For TaNO (C2/m), the aim is a mean nearest-neighbour distance of 1.958 Å within 0.001 Å, reached by varying the share of Ta replaced by Nb. The runs use PBE in VASP 6.6.1. Runs can be carried out at 0, 25, 75 and 100 %, and at no other setting.

The search begins at 75 %, where the result is 1.943 Å.

As the value falls short of the target and the direction of change is not yet known, a further run at 0 % is made. It yields 1.958 Å. With the result inside the tolerance, the search is complete after two runs.